A series of GLLB-SC calculations in GPAW 26.7.0 was undertaken to establish the shear strain between [001] and [010] at which the band gap of AlGa5P6 (Cm) lies within 0.008 eV of 2.614 eV. Before the present calculations, PBE had been used to relax the crystal structures. Runs are possible at 0, +0.75, +1.5 and +2.25 % and at no other settings.

The initial run was made at +1.5 % and produced 2.527 eV. The value falls short of the target, but from one run it cannot be told which way to go. A second calculation at +2.25 % was carried out for this reason and yielded 2.444 eV. On a straight-line estimate through the last two results, the target lies at about +0.71 %. The next run was therefore made at +0.75 %, the nearest possible setting, and gave 2.595 eV. The direction of the last step was correct, but its size was not sufficient. Proceeding further to 0 % gave 2.635 eV. No setting was found. The settings 0 % and +0.75 % are neighbours, and their results enclose the target of 2.614 eV, but each lies outside the tolerance. The result of +0.75 %, 2.595 eV, is the closer one. By linear interpolation, the target corresponds to approximately +0.39 %.